Calculations with PBE, performed in VASP for one candidate at a time, are used to find which of 10 crystals of space group P4/mmm has a density of 8.5 g/cm³ to within 0.4 g/cm³.

The following table gives the known mean atomic mass for every candidate.

```json
[
  {"candidate": "Na2TaNbO6", "mean atomic mass (u)": 42},
  {"candidate": "Cs3RbCl4", "mean atomic mass (u)": 78},
  {"candidate": "ZrTiN2", "mean atomic mass (u)": 42},
  {"candidate": "MgCdAg2", "mean atomic mass (u)": 88},
  {"candidate": "VZnSO2", "mean atomic mass (u)": 36},
  {"candidate": "HfNiSi2", "mean atomic mass (u)": 73},
  {"candidate": "InCu6Sn", "mean atomic mass (u)": 77},
  {"candidate": "NbW3C4", "mean atomic mass (u)": 87},
  {"candidate": "SrCo2AsP", "mean atomic mass (u)": 62},
  {"candidate": "In2Pt8Bi", "mean atomic mass (u)": 182}
]
```

Earlier results for crystals of space group P4/mmm show that those with a higher mean atomic mass mostly have a higher density. This guides the choice of candidates. The first candidate is In2Pt8Bi, with a calculated density of 16.8 g/cm³. The value is above the target. A lower mean atomic mass is therefore sought, and NbW3C4 (87 u) is calculated next, giving 13.5 g/cm³. Since the result is too high, the search moves to a lower mean atomic mass. The candidate VZnSO2, whose mean atomic mass is 36 u, gives 4.4 g/cm³. A straight line through the last two results puts the target at a mean atomic mass of about 59 u. Of the remaining candidates, SrCo2AsP comes closest, at 62 u, and gives 5.9 g/cm³. This is too low, so a crystal with a higher mean atomic mass is taken next. The choice is InCu6Sn, with a mean atomic mass of 77 u, and it gives 8.8 g/cm³. The target is met by InCu6Sn, whose calculated value is 8.8 g/cm³.